## Crystals that contain gallium screened for a target volume per atom

Which of 13 crystals that contain gallium has a volume per atom of 24.03 Å³, to within 0.50 Å³? Candidates are calculated one after another with LDA in CP2K.

The following table lists the candidates together with their mean atomic mass, which is already known.

```
candidate,structure,mean atomic mass (u)
Ga3BSb3N,Cm,74.9
Sc2GaBiO6,Cm,46.5
Sc2GaInN4,Pmmm,41.3
GaIn3N4,Pm,58.8
Ga4In2SbAs3P2,P1,76.4
AlGaIn2S6,Cm,51.9
Al5GaP3N3,Cm,28.3
Al2GaB3N6,Amm2,20.0
Al2GaIn3P6,P3m1,54.5
AlGa2InAs2P2,Pm,61.6
Al2GaB3P3N3,P-62m,24.3
Ga2In4Sb3As3,C2,99.1
Al3Ga2InN6,P1,34.9
```

Earlier results for crystals that contain gallium show that those with a higher mean atomic mass mostly have a larger volume per atom. This trend guides the choice of the next candidate. Calculated first, Al3Ga2InN6 gives a volume per atom of 11.26 Å³. This lies below the target. With its higher mean atomic mass of 74.9 u, Ga3BSb3N is calculated next and gives 21.03 Å³. With the value too low, Ga4In2SbAs3P2 is chosen next for its higher mean atomic mass of 76.4 u. The calculation returns 23.89 Å³. This crystal therefore meets the target of 24.03 Å³ within the tolerance and is the one sought.